We ask at which strain along [100] under uniaxial stress the transverse strain of PdGe (Pnma) reaches -0.32 %, within 0.05 %, and answer with SevenNet-0 calculations in SevenNet 0.13.0. We restrict the search to -1, -0.5, +0.5 and +1 %, since these are the only settings at which a run is possible.

The first run, at +0.5 %, gives -0.22 %. The value so far is too high. Since a crystal that is stretched in one direction usually shrinks across it, we move to +1 %, which gives -0.46 %. The target, -0.32 %, lies between the results for +0.5 % and +1 %, but neither is within the tolerance. The closest is +0.5 %, with -0.22 %. A straight line between the two results reaches the target at about +0.71 %.